Problem: which of 12 crystals that contain selenium has a volume per atom of 14.236 Å³, within 0.500 Å³? The volume per atom is calculated with PBE in the unnamed code, one candidate at a time.

The mean atomic mass is already known for each candidate and is listed below.

| candidate | mean atomic mass (u) |
|---|---|
| WMoSe6 (Cmmm) | 94.2 |
| Mg2SeS (P4/mmm) | 39.9 |
| Ge3Sb2Te3Se3 (C2/m) | 98.3 |
| Hg2Pb2SeS3 (R3m) | 123.8 |
| MgZn3Cd2Hg2Se8 (Cm) | 92.4 |
| VSeO5 (Pnma) | 30.0 |
| MgCd2Se2S (I-4m2) | 73.2 |
| Hg4Sn2TeSeS4 (Amm2) | 114.5 |
| Pb5Se3S2 (C2/m) | 133.7 |
| Zn4CdSe2S3 (Cm) | 62.8 |
| Hg2SnSe4 (I-4) | 119.4 |
| Ge4TeSe3 (R3m) | 81.9 |

Among crystals that contain selenium, a higher mean atomic mass has mostly gone with a larger volume per atom in earlier results. The search uses this as a guide.

For Mg2SeS, the first candidate, the calculated volume per atom is 19.405 Å³. Too high, so a lower mean atomic mass is chosen: VSeO5, at 30.0 u. Result: 14.486 Å³. The result is within the tolerance, so this is the crystal that was looked for.